Required biaxial strain in the (001) plane for a given density of TaPt2SnTe8 (P2/m)

I want to know at what biaxial strain in the (001) plane the density of TaPt2SnTe8 (P2/m) comes to 8.39 g/cm³, within 0.01 g/cm³, and I determine this from rev-vdW-DF2 calculations run in VASP. My runs are limited to -0.75, 0, +0.75 and +1.5 %.

The first run, at -0.75 %, gives 8.58 g/cm³. Status: the value is too high. From physics, stretching a crystal usually lowers its density. I therefore ran 0 % next, which returned 8.51 g/cm³. A straight line through the last two runs reaches the target at about +1.29 %. The nearest available setting is +1.5 %, which gives 8.38 g/cm³. The result is within tolerance of the target, so no further runs are needed. Total: three runs.